Which share of As replaced by Sb gives ZnAlAsSe (R3m) a density of 4.44 g/cm³, to a tolerance of 0.01 g/cm³? Runs with vdW-DF3-opt2 in Quantum ESPRESSO 7.5 settle the question. Only the settings 0, 33.3, 66.7 and 100 % may be used for the runs.

The initial run is made at 33.3 % and gives 4.52 g/cm³.

Since the result is too high and its trend with the setting is not yet known, a further run follows at 0 %, with 4.44 g/cm³. This falls within the tolerance of the target, so the search ends.